Candidates for a target surface energy among films with (010) faces

Among 11 films with (010) faces, one with a surface energy of 1.47 J/m², within 0.05 J/m², is sought. Calculations use PET-MAD-S 1.6+D3(BJ) in UPET, one candidate per run. Candidate mean nearest-neighbour distances from earlier calculations are tabulated below.

```
candidate,crystal structure,film,mean nearest-neighbour distance (Å)
AlGa2As3(010),Cmc2_1,6.9 Å,2.39
ZrHfO4(010),P2_1/m,6.9 Å,1.99
CoP2(010),P2_1/c,11.1 Å,2.16
Sc4AlInN6(010),Cmmm,6.7 Å,2.12
InAgS2(010),Pna2_1,12.3 Å,2.46
Lu2YN3(010),Immm,7.2 Å,2.33
ZnGeN2(010),Pna2_1,6.5 Å,1.84
MgTa2O6(010),Pmn2_1,11.0 Å,1.89
NaLi2Sc3N3Cl3(010),Cm,15.0 Å,2.19
Si2GeN4(010),P2_1/m,7.4 Å,1.70
In3AsP2(010),Imm2,6.4 Å,2.55
```

For films with (010) faces, earlier results show that those with a larger mean nearest-neighbour distance mostly have a lower surface energy. The next candidate is chosen on this basis.

1. ZrHfO4(010) is calculated first. Its surface energy is 1.74 J/m².
2. To bring the value down, a crystal with a larger mean nearest-neighbour distance is taken: Sc4AlInN6(010), at 2.12 Å. Its result is 1.49 J/m².

This crystal satisfies the requirement, so no further candidates are checked. Total: two runs.